### Mean nearest-neighbour distance of Zn3Pt3Sn2 (Pm) as a function of shear strain between [010] and [100]

For Zn3Pt3Sn2 (Pm), the mean nearest-neighbour distance should be 2.6175 Å, within 0.0006 Å. Which shear strain between [010] and [100] gives this? PBEsol calculations in VASP 6.6.1 are used to find out. The choice of setting is limited to 0, +1.2, +2.4 and +3.6 %.

We begin at 0 % and get 2.6251 Å. Run one used an end setting and came out too high. That leaves settings on one side only. Next is +2.4 %, which gives 2.6188 Å. The direction was right, but the step was too short. So we go on to +3.6 %. The result is 2.6159 Å. Settings +2.4 % and +3.6 % are neighbours. The target 2.6175 Å lies between their results. Neither result is close enough. +2.4 % comes closest, with 2.6188 Å. On a straight line between the two, the target is reached at about +2.9 %.